This part concerns MgZnO2 (Cm). Using PBE calculations in Quantum ESPRESSO 7.5, I search for the share of O replaced by N at which its maximum gap near the Fermi level is 1.06 eV, give or take 0.02 eV. Runs are possible only at 0, 5.56, 8.33 and 16.67 %, so the answer has to come from these settings.

I started at 16.67 %, which gives 0.85 eV. First run: extreme setting, value too low. Remaining settings lie on one side. Run at 5.56 % gives 1.07 eV. That is close enough to the target of 1.06 eV, and the search ends here. An interpolation between the runs places the setting for exactly 1.06 eV near 6.07 %.